# Adjusting strain along [110] under uniaxial stress to reach a target uniaxial stress in BeO (P4_2/mnm)

Target: a uniaxial stress of -7.2 GPa for BeO (P4_2/mnm), within 0.7 GPa. Setting varied: strain along [110] under uniaxial stress. Method: r2SCAN in the unnamed plane-wave code. Keep in mind that the calculations are available at -2, -1, +1 and +2 % and at no other settings.

Run 1 is at -1 % and yields -3.6 GPa. The current value is too high, and more stretching needs more tensile stress. This points to -2 % as the next setting. The run gives -7.3 GPa. This falls inside the tolerance, so no further runs are needed. In total the search took two runs.